**Finding a crystal with a chosen maximum zone-centre phonon frequency without LO shift among crystals of space group P4mm that contain germanium**

The target is a maximum zone-centre phonon frequency without LO shift of 377.36 cm⁻¹, within 4.00 cm⁻¹, among 13 crystals of space group P4mm that contain germanium. Calculations with PBEsol in the unnamed plane-wave code were done for one candidate at a time.

Earlier calculations give the bulk modulus for every candidate, as shown in the following table.

| candidate | bulk modulus (GPa) |
|---|---|
| Ni2Pt2SiGe | 220.9 |
| WMoSi2Ge2 | 204.8 |
| Mo2Si3Ge | 208.3 |
| TiWSi2Ge2 | 169.4 |
| TiTaV2Ge2 | 186.6 |
| W2Si3Ge | 220.9 |
| ZrTaV2Ge2 | 183.6 |
| Pt2SiGe | 183.2 |
| HfTaV2Ge2 | 187.4 |
| IrRuSiGe | 240.9 |
| TaWSi2Ge2 | 193.7 |
| Zr2Ti2SiGe | 121.6 |
| Ta2Si3Ge | 184.4 |

In earlier results for crystals of space group P4mm that contain germanium, the bulk modulus and the maximum zone-centre phonon frequency without LO shift mostly rise together, with a higher bulk modulus going with a higher maximum zone-centre phonon frequency without LO shift, and this guided the choice.

1. The search started with HfTaV2Ge2, giving a maximum zone-centre phonon frequency without LO shift of 332.06 cm⁻¹.
2. The value is below the target, so the next candidate has a higher bulk modulus. This is Ni2Pt2SiGe (220.9 GPa), which gives 434.41 cm⁻¹.
3. Based on a straight line through the last two results, the bulk modulus needed is about 202.2 GPa. The closest remaining candidate is WMoSi2Ge2 (204.8 GPa), giving 376.28 cm⁻¹.

With 376.28 cm⁻¹, WMoSi2Ge2 is close enough to 377.36 cm⁻¹, and the search finished after three runs.